Target: a lattice parameter a of 3.593 Å for Zr2HfO6 (I4/mmm), give or take 0.001 Å. The setting to find is the pressure. Calculations are done with PET-OMat-S in UPET 0.3.1. The available settings are 0, 1.5, 3, 4.5 and 6 GPa. There are no runs at any other setting.

First run, at 0 GPa: 3.608 Å. We know that pressure usually shortens the lattice parameters. With the current value too high, that points to 3 GPa, and the run there gives 3.593 Å. Inside the tolerance. The search finishes after two runs.